**Tuning the mean nearest-neighbour distance of SiGe (P-6m2) by biaxial strain in the (10-10) plane**

The question addressed here is what biaxial strain in the (10-10) plane gives SiGe (P-6m2) a mean nearest-neighbour distance of 2.3630 Å, allowing a deviation of 0.0010 Å. It is answered by calculations with r2SCAN in GPAW. Runs can be carried out at -1.5, -1, -0.5 and 0 % and at no other settings.

At 0 %, the initial calculation yields 2.3858 Å.

So far the value is too high. It is known that stretching a crystal usually moves its atoms apart. The search therefore continues with −1 %, and the result is 2.3702 Å.

According to a straight line through the last two values, the target should be met at roughly −1.46 %. The run at −1.5 %, the nearest setting available, gives 2.3625 Å.

As this lies within the tolerance around the target value, 2.3630 Å, the search stops here after three runs.